The aim is to find the biaxial strain in the (100) plane at which the band gap of HfSn3S8 (C2/m) reaches 0.541 eV, within 0.007 eV. This is determined with TPSS calculations in VASP. The geometries were taken from earlier relaxations with r2SCAN+D3(BJ). Runs are available at 0, +0.5, +1 and +1.5 % and at no intermediate or further settings.

Starting at 0 %, the calculated value is 0.683 eV.

The first run used a setting at one end of the available range, and the result was too high. Only settings on one side are therefore left, and +1 % was run next. It gave 0.590 eV.

From the last two runs, a linear estimate gives roughly +1.53 %. The next run is therefore at +1.5 %, the nearest possible setting, and gives 0.545 eV.

At +1.5 %, the result of 0.545 eV meets the target of 0.541 eV. In total three runs were needed.